### Adjusting biaxial strain in the (010) plane to set the band gap of WMo3S8 (Imm2)

For WMo3S8 (Imm2), the biaxial strain in the (010) plane giving a band gap of 0.57 eV, within 0.01 eV, was sought. The runs used PBE+D3(BJ) in VASP. Runs were available for -1.2, 0, +1.2 and +2.4 %, and only for these.

A first run was made at 0 %. It gave 0.80 eV. Too high so far. The direction could not be told from one run, so a run at -1.2 % was added, which gave 0.83 eV. The last step went the wrong way, so +1.2 %, on the other side, was run next. It gave 0.77 eV. The step had been in the right direction but too short. The next run, at +2.4 %, went further and gave 0.57 eV. The search ended here, since the result was within the tolerance.